To find the pressure at which the band gap of KTi2BiO6 (P4/mmm) comes to 1.89 eV within 0.01 eV, we ran PBEsol calculations in GPAW. Only the settings 0, 2.5, 5 and 10 GPa were available for the runs.

The search began at 10 GPa. The result was 1.98 eV.

After the first run at the end of the range gave too high a value, the only settings left were on one side of it. We ran 5 GPa next. The result was 1.92 eV.

From a linear estimate through the last two runs, the target lay at about 2.5 GPa. We ran the nearest available setting, 2.5 GPa, and got 1.89 eV.

With 1.89 eV at 2.5 GPa, the 1.89 eV target was reached in three runs.

Below, the runs described so far are listed in the order they were carried out.

```json
[
  {"pressure (GPa)": 10, "band gap (eV)": 1.98},
  {"pressure (GPa)": 5, "band gap (eV)": 1.92},
  {"pressure (GPa)": 2.5, "band gap (eV)": 1.89}
]
```